This record follows a search for the biaxial strain in the (10-10) plane that brings the volume per atom of HfSiC2 (P6_3mc) to 13.208 Å³, within 0.010 Å³. All runs used PBEsol in the unnamed code. Results can be looked up for the settings 0, +0.5, +1 and +1.5 %, but not for any intermediate setting.

The search begins with a run at +0.5 %. The result is 13.052 Å³. We know that stretching a crystal usually gives it more volume. With the value too low, the next run uses +1 % and gives 13.133 Å³. Drawing a straight line through the last two results, we expect the target at about +1.46 %. The run at +1.5 %, the nearest setting we can use, gives 13.214 Å³. This meets the target within the tolerance. In total the search took three runs.